To find the biaxial strain in its plane that gives HfW2Se3S3 (single layer) a minimum direct gap of 1.01 eV (within 0.01 eV), I ran GPAW with HSE06@PBE at several settings. The structures were relaxed with PBEsol before these calculations. The calculations can only be done at 0, +0.5, +1 and +1.5 %, so those are the values to pick from.

The first run, at +1.5 %, gave 0.92 eV. The first run used a setting at one end of the range, and its value was too low. So only settings on one side are left. Next I tried +0.5 %. It gives 0.98 eV. A linear estimate from the last two runs puts the target near 0.00 %. I used 0 %, the closest setting available. The result was 1.01 eV. This lies within the tolerance of the target. The search took three runs.

Here are all the runs, in the order I made them.

```
strain (%)  minimum direct gap (eV)
1.5                            0.92
0.5                            0.98
0                              1.01
```